Which of 8 crystals of space group Cmcm that contain oxygen has a shear modulus of 25.75 GPa, within 2.00 GPa? This is answered by calculating the shear modulus of one candidate at a time, with PBEsol in VASP. The following table collects the formation energy of the candidates, as found in earlier calculations.

| candidate | formation energy (eV/atom) |
|---|---|
| MgVO3 | −2.610 |
| Na2SnO3 | −1.659 |
| Li4SiO4 | −2.440 |
| MgHf2O5 | −3.427 |
| CsAgO | −0.789 |
| CsLiO | −1.370 |
| MgTeO4 | −1.535 |
| BaSr2O3 | −2.697 |

Within crystals of space group Cmcm that contain oxygen, previous results show an opposite trend between the two properties: as the formation energy increases, the shear modulus mostly decreases. The next candidate is chosen with this in mind.

MgVO3 is calculated first, with a result of 34.66 GPa. The last result is too high, so a crystal with a higher formation energy is next: Li4SiO4, whose formation energy is −2.440 eV/atom. It gives 55.84 GPa. Contrary to the rule of thumb, Li4SiO4 moved the result away from the target. The formation energy alone does not decide the outcome, and the search goes on. To bring the result down, the search picks a crystal with a higher formation energy: CsLiO (−1.370 eV/atom). It gives 4.68 GPa. Drawing a straight line through the last two points gives a formation energy of roughly −1.811 eV/atom for the target, and the nearest remaining candidate, Na2SnO3 (−1.659 eV/atom), yields 26.93 GPa. With this result the search is complete. It took four runs in total.